We look for the crystal among 11 films with (100) faces whose ionisation energy is 5.52 eV, within 0.10 eV, and calculate the ionisation energy of one candidate at a time with PBE in VASP 6.6.1.

Earlier calculations supply the mean nearest-neighbour distance for all candidates, and the table below lists them.

| candidate | crystal structure | film | mean nearest-neighbour distance (Å) |
|---|---|---|---|
| TaNbO5(100) | Pmn2_1 | 3.9 Å | 1.86 |
| LuInO3(100) | C2/m | 17.5 Å | 2.15 |
| Al2Ga3AsP4(100) | Imm2 | 5.9 Å | 2.37 |
| LaTaSi2O8(100) | I-4m2 | 6.9 Å | 1.74 |
| ZrTiO4(100) | P-42_1m | 9.5 Å | 1.90 |
| SnCO4(100) | I-4 | 9.7 Å | 1.50 |
| Y2Si3N4O3(100) | P-42_1m | 3.8 Å | 1.78 |
| GaIn2As2P(100) | Imm2 | 8.4 Å | 2.48 |
| Al2O3(100) | C2/m | 17.4 Å | 1.80 |
| Te5Se(100) | C2 | 11.7 Å | 2.74 |
| CsNa2BO3(100) | Pmmn | 11.7 Å | 1.88 |

Earlier results indicate that, within films with (100) faces, the ionisation energy is mostly lower where the mean nearest-neighbour distance is larger. This trend guides the selection.

First in line is LaTaSi2O8(100), with a calculated ionisation energy of 7.16 eV.

To bring the result down, the next candidate is LuInO3(100), whose mean nearest-neighbour distance of 2.15 Å is larger. It gives 6.22 eV.

The linear estimate from the two latest results points to a mean nearest-neighbour distance near 2.46 Å. The closest remaining candidate is GaIn2As2P(100), at 2.48 Å, which yields 4.98 eV.

A straight line through the last two results puts the target at a mean nearest-neighbour distance of about 2.34 Å. Of the candidates left, Al2Ga3AsP4(100) comes nearest with 2.37 Å, and it gives 5.47 eV.

This matches the target of 5.52 eV, and the search stops after four runs.